The question is which of 10 crystals of space group I-4m2 has a density of 5.6 g/cm³, within 0.1 g/cm³. Candidates were calculated one after another with r2SCAN using VASP. The candidates are listed below together with their known mean atomic mass.

```
candidate	mean atomic mass (u)
Ge3SnPb2	125.2
Sn4TeSeS2	93.2
Be2Cd3TeS4	61.1
BaCuRuAs2	90.4
Al3Sb2As	66.6
In2BSbAs2	85.3
LuSc2AlN4	43.5
AlGa2PN2	37.6
V2Ge2SnC	63.0
Ga2BP3	40.5
```

Among crystals of space group I-4m2, a higher mean atomic mass has been found in earlier results to go mostly with a higher density, and the choice of candidates was guided accordingly. The search was begun with Al3Sb2As, for which 4.1 g/cm³ was obtained. A crystal with a higher mean atomic mass was needed after this low value, and BaCuRuAs2, at 90.4 u, was calculated, giving 7.0 g/cm³. A straight line through the last two results places the target at a mean atomic mass of about 78.9 u. Of the remaining candidates, In2BSbAs2 comes nearest (85.3 u), and it gave 5.7 g/cm³. Since the result corresponds to the target of 5.6 g/cm³, this crystal was taken as the one sought.